MACE-MPA-0 calculations in MACE, one candidate at a time, are used to find which of 16 crystals that contain nitrogen reaches an elastic constant C12 of 70.3 GPa within 10.0 GPa. The volume per atom of each candidate is known from earlier calculations, as listed below.

<table>
<tr><th>candidate</th><th>structure</th><th>volume per atom (Å³)</th></tr>
<tr><td>Zr2Hf2CN3</td><td>P-3m1</td><td>12.3</td></tr>
<tr><td>Ga3B2SbAs3N3</td><td>P31m</td><td>15.4</td></tr>
<tr><td>HfMoN</td><td>P3m1</td><td>13.4</td></tr>
<tr><td>TaMoN2</td><td>P-6</td><td>10.9</td></tr>
<tr><td>Sn3N4</td><td>P31c</td><td>17.3</td></tr>
<tr><td>GaInBN3</td><td>P3m1</td><td>10.9</td></tr>
<tr><td>Sc2Al2InN5</td><td>R-3m</td><td>10.6</td></tr>
<tr><td>HfCrN2</td><td>P-3m1</td><td>10.7</td></tr>
<tr><td>HfNb5N6</td><td>P-31m</td><td>11.1</td></tr>
<tr><td>Al2B2AsPN2</td><td>P3m1</td><td>12.2</td></tr>
<tr><td>ZrTiMo4N6</td><td>P3m1</td><td>10.4</td></tr>
<tr><td>LuY2N3</td><td>P-3m1</td><td>14.4</td></tr>
<tr><td>VCrMo2N4</td><td>P-3m1</td><td>9.4</td></tr>
<tr><td>VMoN2</td><td>R-3m</td><td>9.4</td></tr>
<tr><td>Ga6AsN5</td><td>P3m1</td><td>13.1</td></tr>
<tr><td>GaAlN2</td><td>P-4m2</td><td>11.2</td></tr>
</table>

Among crystals that contain nitrogen, a larger volume per atom has mostly gone with a lower elastic constant C12 in earlier results, and this guides the search. The first candidate, Zr2Hf2CN3, gives 150.6 GPa. The result exceeds the target. Next is HfMoN, with a larger volume per atom of 13.4 Å³, which yields 147.7 GPa. Since the value lies above the target, we turn to LuY2N3, whose volume per atom is larger at 14.4 Å³. It gives 76.5 GPa. After three runs, LuY2N3 gives 76.5 GPa and meets the target.